I had 9 iron-doped crystals and wanted one with a change in volume per atom of −0.37 %, give or take 0.04 %. Using PET-OMat-S in UPET, I calculated the change in volume per atom for one candidate after another.

Before choosing, it helps to look at the distance to the site's neighbours of the candidates, which earlier calculations have already supplied. The table below gathers them.

| candidate | crystal structure | defect | mean distance to neighbours (Å) |
|---|---|---|---|
| LaZnNi | P-62m | Fe-doped, cell of 27 atoms | 2.5884 |
| Rh | fcc | Fe-doped, cell of 27 atoms | 2.6696 |
| GaAl3N4 | P3m1 | Fe-doped, cell of 32 atoms | 1.9748 |
| ZnBe6Ni | R-3m | Fe-doped, cell of 32 atoms | 2.4425 |
| MnAl | P4/mmm | Fe-doped, cell of 32 atoms | 2.6517 |
| AlIn3P4 | R3m | Fe-doped, cell of 32 atoms | 2.4023 |
| NaMnCl3 | R-3 | Fe-doped, cell of 30 atoms | 2.5067 |
| CoB | Pnma | Fe-doped, cell of 32 atoms | 2.1088 |
| AlCo2Si2 | P-3m1 | Fe-doped, cell of 30 atoms | 2.3914 |

For iron-doped crystals, earlier results show a clear tendency: a larger distance to the site's neighbours mostly comes with a smaller change in volume per atom. I let this guide the choice.

The search opens with Fe-doped NaMnCl3, whose change in volume per atom turns out to be −0.78 %.

That is too low, so next comes a crystal with a smaller distance to the site's neighbours: Fe-doped AlIn3P4, with 2.4023 Å. It gives −0.39 %.

This crystal fits the target of −0.37 %, and I stopped there after two runs.